# GeO2 (rutile): pressure required for a target elastic constant C44

For GeO2 (rutile), the aim is an elastic constant C44 of 152 GPa, within 1 GPa, by adjusting the pressure. Each run is calculated with PET-OMAD-S in UPET. No settings other than 0, 4, 8 and 12 GPa were accessible to the calculations.

The first run, at 0 GPa, gives 146 GPa.

The value from the first run, made at an extreme setting, lies below the target. With the search thus confined to one side, 4 GPa follows and gives 152 GPa. The result meets the target of 152 GPa within the tolerance, so the search stops here.